The biaxial strain in the (010) plane at which TiTa2VC4 (Pmmm) reaches a chosen strain normal to the plane

Problem: find the biaxial strain in the (010) plane for which the strain normal to the plane of TiTa2VC4 (Pmmm) is 0.643 %, within 0.070 %. Method: calculations with PET-OMat-S, carried out in UPET. Keep in mind that the crystal can be computed at -1.6, -0.8, +0.8 and +1.6 % only.

At +0.8 %, the first calculation gives -0.335 %. The value so far is too low. Since a crystal that is stretched in a plane usually gets thinner across it, the next setting to try is -0.8 %, which gives 0.339 %. The linear estimate from the last two runs is about -1.52 %. The closest setting we can use is -1.6 %, and there the result is 0.678 %. With 0.678 % at -1.6 %, the target is met. In all, three runs were needed.